## Adjusting the share of Ru replaced by Au to set the lattice parameter c of Ru (hcp)

The question was at which share of Ru replaced by Au the lattice parameter c of Ru (hcp) would reach 4.3502 Å, within 0.0010 Å. Calculations with GFN1-xTB in tblite were used to answer it. Calculations could be performed at 0, 2.78, 4.17 and 6.25 %, and at these settings alone.

The first run, at 2.78 %, gave 4.3637 Å. As the result lay above the target and the direction was not yet known, a second run was made at 0 %. This gave 4.3495 Å. This result met the target of 4.3502 Å within the tolerance, which ended the search after two runs.